### Target maximum zone-centre phonon frequency without LO shift search in crystals of space group R3m

Sought here is a crystal among 13 crystals of space group R3m with a maximum zone-centre phonon frequency without LO shift of 413.1 cm⁻¹, within 8.0 cm⁻¹. Values come from Stillinger-Weber in LAMMPS, one candidate at a time.

From earlier calculations, each candidate has a known bulk modulus:

```
candidate	bulk modulus (GPa)
Zn3CdSe3S	73.79
ZnHg6Te6Se	46.20
Zn5Cd2S7	81.60
Zn4HgSeS4	82.43
Zn4CdSeS4	80.89
Zn2Cd5Se6S	58.40
Zn4CdTe2S3	90.79
Zn5Cd2Te7	49.99
ZnCd3Te3Se	47.83
Zn5Cd2Se7	62.37
CdHg4Te5	42.37
Zn3Cd5SeS7	72.03
Zn3Cd2Te2S3	80.46
```

Guiding the choice is a trend from earlier results for crystals of space group R3m: those with a higher bulk modulus mostly have a higher maximum zone-centre phonon frequency without LO shift.

With ZnCd3Te3Se as the starting point, the result is 266.1 cm⁻¹. With the value too low, Zn3CdSe3S is tried next for its higher bulk modulus of 73.79 GPa. Result: 417.3 cm⁻¹. This crystal is the one sought, matching 413.1 cm⁻¹. The search ends after two runs.